For Zr2HfTiO8 (I-42m), the biaxial strain in the (001) plane giving a mean nearest-neighbour distance of 1.9905 Å within 0.0010 Å is located with PET-OMat-S calculations in UPET. Calculations can be carried out only at 0, +0.75, +1.5 and +2.25 %.

Starting at +0.75 %, the result is 1.9986 Å.

It is known that stretching a crystal usually moves its atoms apart. With the current value too high, 0 % was therefore chosen next, and 1.9909 Å was obtained.

Since the target is reached within the tolerance, the search is complete.